# Finding the pressure that gives NaIO4 (I4_1/a) a chosen minimum direct gap

In this part I wanted to find out at which pressure the minimum direct gap of NaIO4 (I4_1/a) reaches 3.846 eV, within 0.005 eV. To answer this I ran calculations with HSE06@PBE in GPAW. All structures were taken from an earlier relaxation with PBE. My calculations are limited to the settings 0, 3, 6 and 12 GPa.

I started at 0 GPa and got 3.955 eV. Since I had started at one end of the range and the result was too high, I could only move in one direction. I chose 3 GPa next, and it gave 3.892 eV. A straight line through the last two runs reaches the target at about 5.2 GPa. The nearest setting I could use was 6 GPa, and it gave 3.861 eV. Since the change was in the right direction but too small, I continued to 12 GPa and got 3.834 eV. I found no setting that works. The neighbouring settings 6 GPa and 12 GPa give results on either side of 3.846 eV, yet both are outside the tolerance. Of the two, 12 GPa comes closest with 3.834 eV, and a linear estimate puts the target at about 9.3 GPa.

For reference, the table gives each of these runs in the sequence I ran them.

```json
[
  {"pressure (GPa)": 0, "minimum direct gap (eV)": 3.955},
  {"pressure (GPa)": 3, "minimum direct gap (eV)": 3.892},
  {"pressure (GPa)": 6, "minimum direct gap (eV)": 3.861},
  {"pressure (GPa)": 12, "minimum direct gap (eV)": 3.834}
]
```